This section determines the biaxial strain in the (001) plane at which NaTmO2 (I4_1/amd) has a volume per atom of 13.263 Å³, to within 0.040 Å³, using MACE-MPA-0 calculations in MACE 0.3.16. I could run the calculations only at the following settings: -3, -1.5, 0, +1.5 and +3 %.

At 0 %, the first calculation yielded 13.410 Å³. It is known that stretching a crystal usually gives it more volume. Because the current value was too high, this pointed to -1.5 % as the next setting, and the run there gave 13.248 Å³. This is within the tolerance, so the search ended there after two runs.